## GaAl3N4 (P-43m): pressure required for a given lattice thermal conductivity at 300 K

Objective: a lattice thermal conductivity at 300 K of 133.4 W/(m K) ± 2.0 W/(m K) for GaAl3N4 (P-43m), reached by adjusting the pressure. Method: PBEsol, run in Quantum ESPRESSO 7.5. Only 0, 5, 10 and 20 GPa are available as settings for the runs.

Starting at 0 GPa, the result is 117.4 W/(m K). With 10 GPa, the next run gives 147.5 W/(m K). This follows from the first run, which used the outermost setting and returned a value that was too low, so only one side of the range was left to search. A straight line through the last two runs reaches the target at about 5.3 GPa. The nearest available setting, 5 GPa, gives 133.9 W/(m K). This agrees with the target within tolerance, which ends the search.